Locating the biaxial strain in the (0001) plane at which Ga2TeSe (P6_3mc) attains a given maximum zone-centre phonon frequency without LO shift

Using r2SCAN+D3(BJ) in GPAW, we determined the biaxial strain in the (0001) plane required for the maximum zone-centre phonon frequency without LO shift of Ga2TeSe (P6_3mc) to equal 296 cm⁻¹ within 1 cm⁻¹. Runs are available at -1.6, -0.8, 0, +0.8 and +1.6 % and at no other settings.

The search started at 0 %, where the value obtained was 303 cm⁻¹. The result lies above the target. To establish the trend, a second point was calculated at -1.6 %, giving 309 cm⁻¹. From a linear estimate through the last two runs, the target should be reached at roughly +1.87 %. At +1.6 %, the closest accessible setting, the value was 296 cm⁻¹. The result is within the tolerance, and no further runs were needed. In total the search took three runs.